### Finding the share of Ga replaced by Pb that gives Ga3SbAs2 (P3m1) the wanted lattice parameter a

The goal is a lattice parameter a of 4.228 Å for Ga3SbAs2 (P3m1), with a tolerance of 0.006 Å, and the setting we vary is the share of Ga replaced by Pb. Each run is a PBE calculation in GPAW. The set of possible runs is limited to 0, 3.7, 8.33 and 16.67 %.

So first we try 3.7 %. That gives 4.216 Å.

That's under the target, and a single run doesn't show the direction. So we try 8.33 %, and that gives 4.246 Å. Here we run out of settings. The target, 4.228 Å, falls between the results for 3.7 % and 8.33 %, which sit next to each other in the list, yet both miss the tolerance. The nearest is 3.7 % with 4.216 Å, and a linear estimate between them puts the target at roughly 5.6 %.